### Identifying, among crystals that contain zirconium, a crystal with a specified maximum zone-centre phonon frequency without LO shift

To find a crystal with a maximum zone-centre phonon frequency without LO shift of 216 cm⁻¹, within 20 cm⁻¹, among 14 crystals that contain zirconium, the candidates are calculated successively with PET-MAD-S 1.6 in UPET.

Each candidate is listed below with its mean atomic mass, which does not need to be calculated.

```
candidate	structure	mean atomic mass (u)
Zr3HfN4	P4/mmm	63.5
Zr2MoN3	P-3m1	53.4
Zr2Mo2SiC3	P6_3mc	54.8
Zr2Nb2C3N	R-3m	52.3
ZrSi8SnC10	R3m	27.7
CsRbZrF6	P3m1	47.1
Zr7C3N4	R-3m	52.2
Zr3TiN2	Amm2	58.3
Zr2SnC	P6_3/mmc	78.3
ZrNiSn	half-Heusler	89.5
Zr3Hf2Ti3Si8	Pmm2	62.4
ZrTaGe2	Pmmm	104.4
Zr2HfN3	P-3m1	67.2
ZrIr3	Cu3Au type	167.0
```

In earlier results for crystals that contain zirconium, the mean atomic mass and the maximum zone-centre phonon frequency without LO shift mostly move in opposite directions, those with a higher mean atomic mass having a lower maximum zone-centre phonon frequency without LO shift. This serves as a guide to the choice. The search begins with ZrSi8SnC10, whose maximum zone-centre phonon frequency without LO shift is calculated to be 916 cm⁻¹. This result is too high, so a crystal with a higher mean atomic mass is taken next: ZrIr3, with a mean atomic mass of 167.0 u. It gives 209 cm⁻¹. With this value, the crystal meets the target of 216 cm⁻¹ and the search is complete after two runs.